### Searching among films that contain cobalt for a chosen density of states near the Fermi level

Among 13 films that contain cobalt, the task is to identify a crystal whose density of states near the Fermi level equals 0.647 states/eV per atom within 0.030 states/eV per atom. Each candidate in turn is calculated with LDA in Quantum ESPRESSO. Earlier calculations give the mean nearest-neighbour distance for each candidate, as shown in the following table.

| candidate | crystal structure | film | mean nearest-neighbour distance (Å) |
|---|---|---|---|
| CoHgPd2O4(100) | C2/m | 17.7 Å | 1.934 |
| AlCo2Pb2(10-10) | P-3m1 | 10.4 Å | 2.455 |
| Co4Ru3(100) | C2/m | 4.1 Å | 2.351 |
| CoIrRu(11-20) | P3m1 | 5.3 Å | 2.394 |
| Co2Pd(11-20) | CdI2 type | 3.8 Å | 2.349 |
| TiMnCo2(110) | Heusler | 4.0 Å | 2.301 |
| AlCo(110) | CsCl type | 5.9 Å | 2.388 |
| CoNi2Pd3(100) | C2/m | 12.8 Å | 2.504 |
| MnCo2Si(110) | Heusler | 5.8 Å | 2.326 |
| CoNi2O3(001) | Immm | 8.9 Å | 1.934 |
| Fe3CoNiPd(010) | Amm2 | 3.6 Å | 2.369 |
| CoPdO2(11-20) | R-3m | 4.2 Å | 1.840 |
| CoNiSi4(11-20) | R-3m | 5.6 Å | 2.270 |

Earlier results suggest a useful rule for films that contain cobalt: where the mean nearest-neighbour distance is larger, the density of states near the Fermi level is mostly higher as well. The search followed this rule in choosing candidates.

The search begins with AlCo(110), for which the calculation gives 0.816 states/eV per atom. As this is above the target, the next candidate is TiMnCo2(110), whose mean nearest-neighbour distance of 2.301 Å is smaller. Its calculation yields 1.139 states/eV per atom. With TiMnCo2(110), the result moved in the direction opposite to the one suggested by the mean nearest-neighbour distance. The rule of thumb is thus only approximate, and the search proceeds. Since the result lies above the target, the next candidate should have a smaller mean nearest-neighbour distance. This is CoHgPd2O4(100), with 1.934 Å, and its calculation gives 0.648 states/eV per atom. This crystal is therefore the one that was sought, found after three runs.